The question was at which pressure the volume per atom of RuO4 (P-43n) reached 14.283 Å³, within 0.080 Å³. I answered it with calculations using rev-vdW-DF2 in VASP. The set of settings open to calculation was 0, 0.5, 1 and 2 GPa, and nothing else.

The starting point was 0 GPa, and the run there gave 15.283 Å³. The result so far was too high, and pressure lowers the volume per atom. That pointed to 0.5 GPa as the next setting, which gave 14.727 Å³. From a linear estimate based on the last two runs, the target lay at about 0.90 GPa. I used 1 GPa, the nearest setting available, and got 14.306 Å³. With that run inside the tolerance, the search was complete after three runs.

For reference, these were all the runs, in the order they were done:

<table>
<tr><th>pressure (GPa)</th><th>volume per atom (Å³)</th></tr>
<tr><td>0</td><td>15.283</td></tr>
<tr><td>0.5</td><td>14.727</td></tr>
<tr><td>1</td><td>14.306</td></tr>
</table>